Matching a target density within a set of crystals of space group I4/m

Calculations with MACE-MPA-0 in MACE, performed for one candidate at a time, were used to find which of 13 crystals of space group I4/m has a density of 9.0 g/cm³, within 0.2 g/cm³.

Known values of the mean atomic mass for all candidates are given in the following table.

\begin{tabular}{lr}
\hline
candidate & mean atomic mass (u) \\
\hline
ScTaPb2O6 & 73.63 \\
TiRuPb2O6 & 65.93 \\
Sr2ZrTiO6 & 41.03 \\
Ca2ZrTiO6 & 31.52 \\
Sr2TiOsS6 & 60.57 \\
Sc2ZnGeO6 & 32.39 \\
Mg2ZrTiO6 & 28.37 \\
Li4SnO4 & 23.39 \\
ZrTa4 & 163.00 \\
Sr2GaSbO6 & 46.27 \\
Zr4HfO10 & 46.89 \\
Ca2HfRuO6 & 45.57 \\
ScTiIn2O6 & 41.85 \\
\hline
\end{tabular}

Guided by earlier results for crystals of space group I4/m, candidates were chosen on the basis that a higher mean atomic mass mostly goes with a higher density among them.

We began with ScTiIn2O6, whose density comes out as 5.6 g/cm³.

With the value below the target, we turned to ScTaPb2O6, whose mean atomic mass is higher at 73.63 u, giving 8.9 g/cm³.

This crystal is therefore the one sought, and the search ended after two runs.